Target: a volume per atom of 22.00 Å³ for Ge2SeS (P2_1/m), within 0.01 Å³, reached by adjusting the strain along [100] under uniaxial stress. Method: rev-vdW-DF2, in Quantum ESPRESSO. Calculations are available only at the following settings: -2.4, -1.6, -0.8 and 0 %.

Starting at 0 %, the result is 22.16 Å³. So far the result is too high. It is known that stretching a crystal usually gives it more volume. The search therefore continues with −1.6 %, and the calculation returns 22.01 Å³. That is within the tolerance, and no further run is needed.